### Search over biaxial strain in the (10-10) plane for a target volume per atom of MoN (NiAs type)

The aim is to find the biaxial strain in the (10-10) plane at which MoN (NiAs type) has a volume per atom of 9.957 Å³ to within 0.010 Å³. Each run is a PET-OMat-S calculation in UPET. Only -2.4, -1.6, -0.8 and 0 % can be used as settings for the runs.

The first run, at 0 %, gives 10.047 Å³.

The value so far is too high. Since stretching a crystal usually gives it more volume, the next run uses −1.6 %, which gives 9.872 Å³.

The last two runs, joined by a straight line, point to about −0.82 %. At −0.8 %, the nearest setting available, the result is 9.957 Å³.

This is within the tolerance, so the search ends after three runs.